Searching among crystals that contain oxygen for a chosen volume per atom

Calculations with SevenNet-l3i5 in SevenNet 0.13.0 are made one candidate at a time, to find which of 14 crystals that contain oxygen has a volume per atom of 13.755 Å³, within 0.200 Å³. Known values of mean atomic mass for all candidates are collected below.

```
candidate   structure  mean atomic mass (u)
NaAgBi2O6          R3                 64.48
ZrSiO4           P2_1                 30.55
VPb2O4         I4/mmm                 75.62
Gd2LuScO6      P2_1/c                 63.04
Sr3NbInO7        I4mm                 48.55
BaZr2PbO6        Pmm2                 62.30
KLiH2O2          Amm2                 13.34
Ca2TiSnO6      P4/mmm                 34.27
BaSrTiSnO6        I-4                 48.75
Al2RuBiO6          R3                 46.00
LiLaNb2O7       I-4m2                 40.33
ScAlIn2O6          R3                 39.76
TaInO4           P2/c                 59.96
ZrHfZn2O6      P4/mmm                 49.65
```

Previous results offer a hint for crystals that contain oxygen: where the mean atomic mass is higher, the volume per atom is mostly larger too.

1. The first candidate is ZrSiO4, and its volume per atom comes out as 10.292 Å³.
2. Below the target, then. Next in line is NaAgBi2O6, chosen for its higher mean atomic mass of 64.48 u, and it gives 15.182 Å³.
3. A linear estimate aims at a mean atomic mass of about 54.58 u, and ZrHfZn2O6, at 49.65 u, is the nearest candidate remaining. It gives 14.003 Å³.
4. The last two points suggest, along a straight line, a mean atomic mass near 46.53 u. Among those left, Al2RuBiO6 is closest at 46.00 u, and its result is 10.674 Å³.
5. Since the value is below the target, BaSrTiSnO6 follows, its mean atomic mass of 48.75 u being higher. It returns 13.476 Å³.

After five runs, the search ends without a match. Judging by the results so far and the rule that steered the search, the crystal being sought should have a mean atomic mass between 48.75 u and 49.65 u, yet none of the untried candidates falls in that range. The nearest result came from ZrHfZn2O6, at 14.003 Å³.